## Finding the pressure that gives SiC (zinc blende) the wanted density

My target is a density of 3.475 g/cm³ for SiC (zinc blende), with a tolerance of 0.005 g/cm³. I vary the pressure and calculate each setting with Tersoff in LAMMPS 22 Jul 2025. For this question I am limited to the settings 0, 5, 10 and 15 GPa, and I cannot place runs between them.

At 0 GPa I get 3.398 g/cm³.

The value so far was too low. Since pressure raises the density, I moved to 5 GPa, on the side this points to, and obtained 3.466 g/cm³.

The result is still short of the target, so I went further, to 15 GPa. The result there is 3.490 g/cm³.

The linear estimate from the last two runs is about 8.7 GPa. At 10 GPa, the nearest setting I can use, the result is 3.489 g/cm³.

The search stops here without success. Between the neighbouring settings 5 GPa and 10 GPa, the result passes the target of 3.475 g/cm³, but neither of them comes within the tolerance. Of the two, 5 GPa is closer, giving 3.466 g/cm³. Linear interpolation between their results puts the target at about 7.0 GPa.

The runs described in this report are summarised below in the order they were made.

| pressure (GPa) | density (g/cm³) |
|---|---|
| 0 | 3.398 |
| 5 | 3.466 |
| 15 | 3.490 |
| 10 | 3.489 |